The lattice parameter c of Sb4Te5Se (Cm) is to be brought to 9.27 Å, within 0.03 Å, by choosing the pressure. Each run is a PBE+D3(BJ) calculation in VASP. Calculations can only be run at the following settings: 0, 2, 4 and 8 GPa.

Starting at 4 GPa, the calculation gives 9.08 Å. The value so far is too low. Since pressure usually shortens the lattice parameters, the next setting to try is 2 GPa, which gives 9.29 Å. That lies within the tolerance, and the search is complete after two runs.